Aim of this series: the share of Au replaced by Co giving Au (fcc) a longitudinal speed of sound of 4.8 km/s within 0.2 km/s, found from runs with PET-OMat-S in UPET 0.3.1. The runs were limited to 0, 25, 50, 75 and 100 %. No other settings were possible.

Started at 50 %. Result: 3.8 km/s. Since the value was too low and one run gave no direction, the next run was placed at 75 %. Result: 4.9 km/s. The result lay within the tolerance, so the search stopped there.